Using PBE in Quantum ESPRESSO, we look for the share of Co replaced by Ru at which Co (fcc) has a density of states near the Fermi level of 1.21 states/eV per atom, give or take 0.01 states/eV per atom. Only the settings 0, 3.7, 6.25 and 12.5 % can be used for runs.

The search begins with a run at 3.7 %, which gives 1.16 states/eV per atom.
The result lies below the target. A second run at 6.25 % is needed to find the direction, and it gives 1.21 states/eV per atom.
That is close enough to 1.21 states/eV per atom to fall within the tolerance, and the search stops after two runs.